Choice of pressure to reach a specified lattice parameter a for MgH2 (rutile)

For MgH2 (rutile), the pressure is sought at which the lattice parameter a equals 4.2588 Å within 0.0100 Å. The search uses PBEsol as implemented in Quantum ESPRESSO. Runs may be carried out at 0, 2.5, 5 and 7.5 GPa, and at no other settings.

Starting at 0 GPa yields 4.4716 Å. It is known that pressure usually shortens the lattice parameters. With the present value too high, the search therefore moves to 2.5 GPa, which returns 4.3896 Å. Fitting a straight line to the last two results puts the target at roughly 6.5 GPa. The closest setting that can be used is 7.5 GPa, and it gives 4.2581 Å. The result is within tolerance, which concludes the search.